At which pressure does the band gap of MgO (rock salt) reach 8.5 eV, within 0.1 eV? Runs with G0W0@PBE in ABINIT 10.8.3 answer this. Before these calculations, all structures had been relaxed with PBEsol. The available settings are 0, 5, 10 and 20 GPa. No other setting can be run.

Starting at 0 GPa, the result is 7.2 eV. The opening run, at the extreme setting, gave a value below the target. That leaves settings on a single side, and 5 GPa came next, with a result of 7.5 eV. By a straight line through the last two runs, the target lies at about 21.7 GPa. Taking the nearest setting, 20 GPa, the result is 8.4 eV. That result is within the tolerance, and the search stops after three runs.

For reference, the runs described so far are listed below in the order of their execution.

```
pressure (GPa),band gap (eV)
0,7.2
5,7.5
20,8.4
```